Target: a mean nearest-neighbour distance of 2.7734 Å ± 0.0005 Å for AuPdSn8 (C222). Setting varied: strain along [010] under uniaxial stress. Method: LDA in VASP 6.6.1. Runs are available only at -3, -1.5, 0, +1.5 and +3 %.

We begin at −3 % and obtain 2.7697 Å.
The current value is too low, and stretching a crystal usually moves its atoms apart. This points to −1.5 % as the next setting. It gives 2.7708 Å.
A linear estimate from the last two runs puts the target near +2.0 %. The closest setting available is +1.5 %, and it yields 2.7761 Å.
From the last two runs, a straight line places the target at roughly 0.0 %, so the nearest available setting, 0 %, is run next and gives 2.7732 Å.
The result matches the target of 2.7734 Å within the tolerance, so the search stops after four runs.